# Searching crystals that contain aluminium for a given electron mean free path at 300 K

Using the unnamed code with PBEsol, the electron mean free path at 300 K is calculated for one of 12 crystals that contain aluminium after another, until one comes within 0.7 nm of 10.9 nm.

The Drude plasma energy of each candidate comes from earlier calculations and is collected in the following table.

```
candidate           Drude plasma energy (eV)
Zr2AlSb3 (P-4m2)                         3.7
AlAg2 (Cmcm)                             7.4
TiNbAl4 (Amm2)                           4.1
TiAl3Ni2 (P4/mmm)                        4.3
Al2CoCu (Heusler)                        6.2
AlCu5 (P-62m)                            7.9
Ti2AlAg (P3m1)                           2.6
Nb2AlC (R-3m)                            4.5
Al3Rh (Cu3Au type)                       5.7
TaAl2Cu (P4/mmm)                         5.0
V2Al (I4/mmm)                            4.0
TiAl2Cu (P-6m2)                          4.2
```

Among crystals that contain aluminium, a higher Drude plasma energy has mostly gone with a longer electron mean free path at 300 K in earlier results. That is a useful guide for picking the next candidate. A first calculation for AlCu5 yields an electron mean free path at 300 K of 24.4 nm. To bring the value down, a crystal with a lower Drude plasma energy is needed. Nb2AlC, with a Drude plasma energy of 4.5 eV, gives 5.2 nm. A linear estimate from the last two results points to a Drude plasma energy of about 5.5 eV. Al3Rh, at 5.7 eV, is the nearest of those left, and its result is 11.0 nm. This is the crystal that was being looked for, so the search ends here.